Target: a lattice parameter a of 4.0843 Å for BaSnO3 (cubic perovskite), to within 0.0070 Å, by varying the pressure. Calculations were done with PBEsol in VASP. We can carry out calculations at 0, 5, 10 and 20 GPa, and at no other settings.

We started at 20 GPa, which gives 3.9854 Å. So far the result is too low, and pressure usually shortens the lattice parameters. That points to 5 GPa, which gives 4.0828 Å. That is within the tolerance of the target, so the search stops here.